We want to find the biaxial strain in the (0001) plane at which Zn3CdSeS3 (R3m) has a density of 4.661 g/cm³, give or take 0.009 g/cm³. To find it, we run PBEsol calculations in Quantum ESPRESSO 7.5. The available settings are limited to 0, +1, +2 and +3 %.

The first run, at 0 %, gives 4.720 g/cm³.

Our current value is too high, and stretching a crystal usually lowers its density. The search therefore moves to +2 %, which gives 4.604 g/cm³.

Drawing a straight line through the last two results, we expect the target near +1.0 %. We take the closest available setting, +1 %, and get 4.661 g/cm³.

That is within the tolerance, so the search ends here.

The table below lists all the runs described above, in the order in which they were made.

\begin{tabular}{lr}
\hline
strain (\%) & density (g/cm³) \\
\hline
0 & 4.720 \\
2 & 4.604 \\
1 & 4.661 \\
\hline
\end{tabular}